## A target maximum zone-centre phonon frequency without LO shift in crystals of three elements

The goal: among 10 crystals of three elements, find a maximum zone-centre phonon frequency without LO shift of 210 cm⁻¹. Within 20 cm⁻¹ is fine. The maximum zone-centre phonon frequency without LO shift comes from PET-OMat-S, run in UPET 0.3.1, candidate by candidate. We already know the volume per atom of each candidate from earlier calculations. Here they are.

| candidate | structure | volume per atom (Å³) |
|---|---|---|
| Ge2TeS | Pm | 26.7 |
| Ca2PbN2 | I4/mmm | 18.0 |
| Zr3HfO8 | C222 | 14.5 |
| Hf4AlN3 | P6_3/mmc | 13.8 |
| Ta3NbIr8 | P3m1 | 16.1 |
| ZrTi4N5 | I4/m | 10.2 |
| Co3Pd3Sn2 | R-3m | 15.0 |
| GaSbAs2 | P-4m2 | 29.0 |
| GaIn3N4 | Cm | 15.0 |
| TaSbSe5 | I4mm | 47.0 |

In crystals of three elements, earlier results link the two the other way round. A larger volume per atom mostly means a lower maximum zone-centre phonon frequency without LO shift. We let that steer the choice.

Let's begin with Hf4AlN3. We get 538 cm⁻¹.

The value is too high, so we move to a larger volume per atom. We take GaSbAs2 (29.0 Å³) and get 197 cm⁻¹.

That is close enough to 210 cm⁻¹. We are done after two runs.